**Matching a target formation energy within crystals of space group C2/m**

Which of 8 crystals of space group C2/m has a formation energy of -0.7237 eV/atom, within 0.1000 eV/atom? We calculate the formation energy one candidate at a time with r2SCAN in VASP 6.6.1.

Earlier calculations provide the mean nearest-neighbour distance of each candidate, listed below.

```
candidate  mean nearest-neighbour distance (Å)
Ca2YRuO6                                2.0598
ZrTiW2C4                                2.1569
Al4CoCu                                 2.5534
LuYSi2O7                                1.7371
WMo5                                    2.7317
Al2GaTe3                                2.8509
MgVS2                                   2.5509
LuScSi2O7                               1.7224
```

For crystals of space group C2/m, earlier results show that the formation energy mostly rises with the mean nearest-neighbour distance, with a larger mean nearest-neighbour distance giving a higher formation energy. This steers the search.

The first candidate is WMo5, and its formation energy comes out at -0.0019 eV/atom. Too high. We therefore turn to MgVS2, whose mean nearest-neighbour distance is smaller at 2.5509 Å, and obtain -1.4371 eV/atom. A linear estimate from the last two results suggests a mean nearest-neighbour distance of roughly 2.6408 Å. The closest remaining candidate is Al4CoCu, with 2.5534 Å, whose calculation yielded -0.1980 eV/atom. The search ends without a match. The results so far and the rule that guides the search place the wanted crystal at a mean nearest-neighbour distance between 2.5509 Å and 2.5534 Å, but none of the untried candidates falls in that range. The closest result is that of Al4CoCu, at -0.1980 eV/atom.